## Which of the films that contain silicon has the wanted minimum direct gap

Which of these 9 films that contain silicon reaches a minimum direct gap of 2.293 eV? A miss of up to 0.070 eV is allowed. We compute the minimum direct gap of one candidate after another, using LDA in the unnamed plane-wave code. From earlier calculations we have the mean nearest-neighbour distance of all candidates. The table lists them.

| candidate | crystal structure | film | mean nearest-neighbour distance (Å) |
|---|---|---|---|
| SiGe2C(11-20) | R3m | 3.5 Å | 1.9393 |
| Mg4SiGe(101) | P4/mmm | 10.9 Å | 2.6800 |
| Si3GeSnC3(11-20) | P3m1 | 6.7 Å | 1.9181 |
| Si2Ge3C(100) | Imm2 | 3.6 Å | 1.9860 |
| SiSn2C(11-20) | R3m | 3.8 Å | 2.0419 |
| ZrSi3O8(100) | Cmmm | 8.9 Å | 1.7571 |
| SiO2(001) | rutile | 9.4 Å | 1.7049 |
| SnSiO4(010) | Cmmm | 15.9 Å | 1.8282 |
| Si4Ge3C(010) | Cm | 3.7 Å | 2.0624 |

For films that contain silicon, earlier results link mean nearest-neighbour distance and minimum direct gap. Where the mean nearest-neighbour distance is larger, the minimum direct gap is mostly smaller. That steers the search.

The first candidate is SiGe2C(11-20). Its minimum direct gap comes out at 0.941 eV. This is below the target. Next comes SiO2(001), whose mean nearest-neighbour distance is smaller: 1.7049 Å. It gives 2.584 eV. A straight line through the last two results puts the target at a mean nearest-neighbour distance of about 1.7464 Å. Of the candidates left, ZrSi3O8(100) comes nearest, at 1.7571 Å, and it gave 1.952 eV. After three runs, the search stops without finding the crystal. The results and the guiding rule point to a mean nearest-neighbour distance between 1.7049 Å and 1.7571 Å. No candidate left untried lies in that interval. The nearest was SiO2(001), with 2.584 eV.